# A screen of crystals of space group P4/mmm by shear modulus

Our aim was to find a candidate among 13 crystals of space group P4/mmm with a shear modulus within 3.0 GPa of 70.0 GPa. The calculations were done one crystal at a time in SevenNet 0.13.0 with SevenNet-0.

From earlier calculations we already know the formation energy for every candidate. These values are shown here:

| candidate | formation energy (eV/atom) |
|---|---|
| Mn6GaCdC2 | -0.0741 |
| Ca2TiNbO6 | -2.8942 |
| FeNi6Pt | -0.0045 |
| Ba4ZrHfNb2O12 | -3.0550 |
| MnFeNi6 | -0.0369 |
| Sr3Hf2NbO9 | -3.1829 |
| ZrTaC2 | -0.7633 |
| ZnCuO2 | -0.8806 |
| CrNi2Mo | -0.0480 |
| Mn2FeSnC | -0.0550 |
| Mn2FePt9 | -0.2620 |
| Ta3Nb | -0.0076 |
| Sr2HfTiO6 | -3.2769 |

Previous results for crystals of space group P4/mmm suggest that the formation energy and the shear modulus tend to move in opposite directions: a higher formation energy mostly means a lower shear modulus. We let this guide our choice.

For Sr3Hf2NbO9, our first candidate, we get a shear modulus of 79.2 GPa.

This is higher than we want, so we went to Ca2TiNbO6, whose formation energy of -2.8942 eV/atom is higher. We get 71.2 GPa.

This crystal fits the target of 70.0 GPa, and the search ends after two runs.